# A crystal with the wanted Debye temperature among crystals of space group P4/mmm

We search 14 crystals of space group P4/mmm for one with a Debye temperature of 420.3 K, give or take 8.0 K, running EAM in LAMMPS for one candidate at a time.

Earlier calculations give the volume per atom for each candidate, listed in the table below.

```
candidate,volume per atom (Å³)
Fe6CoPt,11.5
TiTaCo2,14.0
TiAgPt2,15.8
Cu2AgAu,14.6
ZrAg5,18.2
Ag6AuPd,16.6
Fe2Pd9Pt,14.2
AlFeNi6,11.5
Al9CuAg2,16.3
Ni2PdPt,12.8
AgPd,15.7
Fe2NiPt,11.7
CoAu,14.0
FeNi6Pd,11.5
```

Within crystals of space group P4/mmm, earlier results show that a larger volume per atom mostly means a lower Debye temperature. The search relies on this rule for these crystals only.

Ni2PdPt goes first, with a Debye temperature of 289.8 K. Since the value is too low, we try Fe6CoPt, which has a smaller volume per atom (11.5 Å³). Result: 418.6 K. The result meets the target of 420.3 K, so this crystal is the answer.